# Search among films with (11-20) faces for a target electron affinity

Candidates: 10 films with (11-20) faces. Target: an electron affinity of 1.9 eV, within 0.1 eV. Method PBEsol, code GPAW 26.7.0, one candidate per run. From earlier calculations, the band gap values are as follows.

```
candidate,crystal structure,film,band gap (eV)
HfTeO(11-20),P3m1,8.8 Å,1.1
Sr2SO(11-20),R-3m,7.8 Å,2.3
MgZnO2(11-20),R-3m,9.0 Å,1.1
Mg2ZnS3(11-20),P-3m1,5.4 Å,0.2
Al2Ga2InAs5(11-20),R3m,6.1 Å,0.2
Mg5Zn3Cu2O10(11-20),–,"8 Å, Cu at the surface",0.2
CdS(11-20),wurtzite,6.2 Å,2.0
GaInP2(11-20),R3m,8.0 Å,1.3
YScAlN3(11-20),P3m1,8.0 Å,0.7
AlGaInAs3(11-20),P3m1,4.1 Å,1.7
```

In earlier results for films with (11-20) faces, the electron affinity is mostly smaller when the band gap is larger. This is used to choose the next candidate. The first candidate is YScAlN3(11-20), with a calculated electron affinity of 2.5 eV. The result exceeds the target. Next is a crystal with a larger band gap, HfTeO(11-20) (1.1 eV), which gives 4.5 eV. Contrary to the rule of thumb, HfTeO(11-20) is further from the target than the previous candidate. The band gap is not the only factor. Since the value is above the target, a candidate with a larger band gap follows: CdS(11-20), at 2.0 eV. Result: 4.1 eV. To bring the value down, Sr2SO(11-20) is taken next, with a larger band gap of 2.3 eV. It gives 1.9 eV. This is the crystal sought, and the search ends.